Calculations with vdW-DF-cx in SIESTA 5.4.2 serve to find the pressure at which the lattice parameter a of PtSe2 (CdI2 type) equals 3.7553 Å within 0.0005 Å. Calculations are available only at 0, 1, 2 and 3 GPa.

At 0 GPa, the first run yields 3.7581 Å. It is known that pressure usually shortens the lattice parameters. As the current value is too high, the next run uses 1 GPa and gives 3.7551 Å.

This falls within the tolerance, which concludes the search. By interpolation between the runs, the setting for exactly 3.7553 Å is about 0.93 GPa.